Search over the biaxial strain in the (001) plane for a specified density in Y2GeO5 (C2/c)

Target: a density of 4.730 g/cm³ for Y2GeO5 (C2/c), within 0.005 g/cm³. The setting varied is biaxial strain in the (001) plane, and each run is carried out with PBE in VASP. The permitted settings are fixed at -1.6, -0.8, 0, +0.8 and +1.6 %, and no other values can be requested.

Starting at 0 % gives a value of 4.706 g/cm³. Because stretching a crystal usually lowers its density and the current value is too low, the workflow selects −1.6 % as the next setting. It returns 4.744 g/cm³. The last two runs, joined by a straight line, point to about −1.01 %. Running at the nearest available setting, −0.8 %, gives 4.732 g/cm³. That is within the tolerance of the target value, and no further runs are needed.